The aim here is to find the biaxial strain in the (001) plane at which the maximum zone-centre phonon frequency without LO shift of AlP (zinc blende) reaches 423 cm⁻¹, within 1 cm⁻¹. The calculations use PBE in VASP 6.6.1. Only the settings -1.6, -0.8, 0, +0.8 and +1.6 % were available for the calculations.

Our first run is at 0 %, and it comes out at 427 cm⁻¹.
This is too high, but a single point does not show the direction, so we make a second run at +1.6 %. The result is 419 cm⁻¹.
From the last two runs, a linear estimate gives about +0.80 %. We take the nearest available setting, +0.8 %, and obtain 423 cm⁻¹.
Since the result now agrees with the target within the tolerance, no further runs are needed.